At which pressure does the band gap of CuBSe2 (I-42d) reach 2.53 eV, within 0.02 eV? This is answered with DD-RSH-CAM calculations in VASP. The crystal structures had been relaxed with HSE06 before these calculations. The accessible settings are limited to 0, 3, 6 and 12 GPa, and no intermediate values can be run.

The first run, at 0 GPa, gives 2.63 eV. With the first run at the end of the available range and its result too high, all remaining candidates lie on one side. 6 GPa is tried next and gives 2.44 eV. Next, a linear estimate through the last two runs gives about 3.2 GPa, so the run is made at 3 GPa, the nearest available. It gives 2.53 eV. That result lies within the tolerance, so the search stops here after three runs.